The aim is the thickness of a film with (001) faces at which Au (fcc) has a density of states near the Fermi level of 0.257 states/eV per atom, to within 0.005 states/eV per atom. Calculations use rSCAN in GPAW 26.7.0. The structures used here had earlier been relaxed with PBEsol. Only the settings 4.1, 6.1, 8.2 and 10.2 Å are available for calculation, and no values in between can be run.

At 10.2 Å, the first calculation gives 0.247 states/eV per atom.

The first run used the setting at one end of the range, and its result was too low. Only settings on one side remain, so the next run used 8.2 Å, which gave 0.260 states/eV per atom. This is within the tolerance. The search is complete after two runs.